A search over crystals that contain gallium for a target band gap

The goal is a band gap of 1.954 eV, within 0.070 eV. The candidates are 11 crystals that contain gallium. We compute them one by one using HSE06@PBE in GPAW. All structures had already been relaxed with PBE+D3(BJ). The values here were calculated on those structures.

We do know the mean atomic mass of every candidate. The table lists it:

<table>
<tr><th>candidate</th><th>structure</th><th>mean atomic mass (u)</th></tr>
<tr><td>Al2GaInTeSe3</td><td>Cm</td><td>75.38</td></tr>
<tr><td>GaN</td><td>zinc blende</td><td>41.87</td></tr>
<tr><td>GaInTe2</td><td>P6_3mc</td><td>109.94</td></tr>
<tr><td>Al5GaTl6Se9S3</td><td>P31m</td><td>93.24</td></tr>
<tr><td>LiGaCl4</td><td>C2/m</td><td>36.41</td></tr>
<tr><td>Li3AlGa2S6</td><td>C2</td><td>31.63</td></tr>
<tr><td>Ga2SeS</td><td>Cm</td><td>62.62</td></tr>
<tr><td>Ga3SeS2</td><td>C2/m</td><td>58.71</td></tr>
<tr><td>Ga2Te2ICl</td><td>P2/m</td><td>92.83</td></tr>
<tr><td>Ga8SeS7</td><td>P3m1</td><td>53.82</td></tr>
<tr><td>Ga3In5Se6S2</td><td>P3m1</td><td>82.58</td></tr>
</table>

Earlier results for crystals that contain gallium show a trend. Those with a higher mean atomic mass mostly have a smaller band gap. We use this to guide the choice.

The first candidate is Li3AlGa2S6. Its band gap comes out at 2.590 eV. Above target. We go to GaN, with its higher mean atomic mass of 41.87 u, and get 2.906 eV. The rule of thumb fails for GaN. Its result is further from the target. The mean atomic mass is only part of the picture. Since the result is above the target, the next candidate should have a higher mean atomic mass. We pick Ga2SeS (62.62 u), which gives 1.906 eV. This meets 1.954 eV within the tolerance. So the search has found its crystal.